The task is to find the pressure that brings the volume per atom of Cu3Au (Cu3Au type) to 12.27 Å³ within 0.06 Å³. To this end, calculations were performed with PBEsol in the unnamed code. Calculations can be carried out only at the following settings: 0, 5, 10, 15 and 20 GPa.

The initial run was made at 0 GPa and produced 12.79 Å³. The value obtained so far is too high. Since pressure lowers the volume per atom, the next run was made at 10 GPa, which gives 12.15 Å³.

The target lies between the results at 0 GPa and 10 GPa, so the next run was made at 5 GPa, which lies between them. It gave 12.44 Å³. Although the target of 12.27 Å³ lies between the results of the neighbouring settings 5 GPa and 10 GPa, neither result is within the tolerance, and the search concludes here. The closest is 10 GPa, with 12.15 Å³. A linear estimate between the two results puts the target near 7.9 GPa.